The density of crystals of space group I4_1/amd: finding a suitable crystal

The problem is to find which of 14 crystals of space group I4_1/amd has a density of 5.012 g/cm³, within 0.200 g/cm³. The density is calculated with r2SCAN in GPAW 26.7.0, for one candidate at a time. We have at our disposal the mean atomic mass of each candidate, listed in the table below.

```
candidate,mean atomic mass (u)
SrCu2O2,49.3
ScPO4,23.3
NbO2,41.6
CdCu2,79.8
ZnSnO2,54.0
AuBr,138.4
HfSiS4,55.8
CdFe2O4,41.2
LuNbO4,55.3
CaCu2O2,39.8
LuVO4,48.3
YVO4,34.0
ZrO2,41.1
BaAu2O2,112.7
```

Since earlier results for crystals of space group I4_1/amd show that a higher mean atomic mass mostly accompanies a higher density, we let the mean atomic mass guide the choice.

1. Starting with ScPO4, we obtain 3.674 g/cm³.
2. The result falls short of the target. We therefore turn to LuVO4, whose mean atomic mass is higher at 48.3 u, and obtain 6.279 g/cm³.
3. Joining the last two results by a straight line, we expect the target at a mean atomic mass of roughly 36.1 u. Among the candidates left, YVO4 (34.0 u) is nearest, and its result is 4.250 g/cm³.
4. A straight line through the last two results puts the target at a mean atomic mass of about 39.4 u. Of the remaining candidates, CaCu2O2 comes nearest (39.8 u), and it gives 5.054 g/cm³.

The value is within the tolerance of the target, and this crystal is the one sought.